Selecting from crystals of the WC type by longitudinal speed of sound

Target: a longitudinal speed of sound of 10.22 km/s within 0.20 km/s, among 9 crystals of the WC type. Each candidate is calculated in turn with PET-MAD-S 1.6 in UPET. Candidates and their known mean atomic mass:

```
candidate  mean atomic mass (u)
TaN                       97.48
LuMg                      99.64
VN                        32.47
NbP                       61.94
CrN                       33.00
CuIr                     127.88
AuRu                     149.02
WP                       107.41
WN                        98.92
```

The search is guided by earlier results for crystals of the WC type: where the mean atomic mass is higher, the longitudinal speed of sound is mostly lower. Starting with CuIr: longitudinal speed of sound 4.63 km/s. Below the target, so a lower mean atomic mass is tried next. VN, at 32.47 u, gives 10.11 km/s. This crystal is the one looked for, and the search ends here.